# The share of Se replaced by I at which ZrSn3Se8 (P-3m1) reaches a chosen distance to the site's neighbours

The distance to the site's neighbours of ZrSn3Se8 (P-3m1) depends on the share of Se replaced by I, and the task is to find the setting at which it equals 3.066 Å within 0.007 Å. All calculations use PBE+D3(BJ) in GPAW 26.7.0. It should be kept in mind that the runs are restricted to the settings 0, 4.17, 6.25 and 12.5 %.

The search begins at 0 %, where the result is 2.711 Å. With the first run at an extreme setting and its value too low, all remaining choices lay on one side. Of these, 6.25 % was taken next. Its result was 3.045 Å. The last step went in the right direction but not far enough, so the next run is made further on, at 12.5 %. It gives 3.063 Å. With this result the target of 3.066 Å is met within the tolerance, and the search ends.

All runs described in this section appear in the following table, listed in the sequence in which they were made.

| share replaced (%) | mean distance to neighbours (Å) |
|---|---|
| 0 | 2.711 |
| 6.25 | 3.045 |
| 12.5 | 3.063 |